We ask at which biaxial strain in the (001) plane the mean nearest-neighbour distance of Cs2SnCl6 (Fm-3m) reaches 2.7217 Å, within 0.0003 Å. PBEsol calculations in the unnamed code answer this. Calculations are available only at -1.2, 0, +1.2 and +2.4 %.

The first run, at −1.2 %, gives 2.7103 Å.

The value so far is too low. Since stretching a crystal usually moves its atoms apart, the next run uses +1.2 %. It gives 2.7216 Å.

This is within the tolerance of the target, so the search stops.